## Picking a candidate from crystals of space group R3m that contain oxygen with a given band gap

To find which of 9 crystals of space group R3m that contain oxygen has a band gap of 4.747 eV within 0.100 eV, I calculated the band gap for one candidate at a time with PBEsol in SIESTA. Before these calculations, the structures had been relaxed with a different method, LDA. The mean atomic mass of each candidate, known in advance, is listed here.

```
candidate  mean atomic mass (u)
CaPt3PbO8                  73.9
BaCaPt3O8                  68.5
CuPdSeO                    66.2
CaMgPt3O8                  59.8
NiPdSeO                    65.0
Ga3PO7                     32.0
Sc3PO7                     25.3
ScZnInO4                   41.3
SrCaPt3O8                  64.7
```

Looking at earlier results for crystals of space group R3m that contain oxygen, the ones with a higher mean atomic mass mostly show a smaller band gap, so the mean atomic mass serves as a guide in the choice.

First up is Ga3PO7, with a band gap of 3.555 eV.

We are below the target, so I chose Sc3PO7, which has a lower mean atomic mass (25.3 u). The calculation gives 4.710 eV.

So this crystal is the one, found after two runs.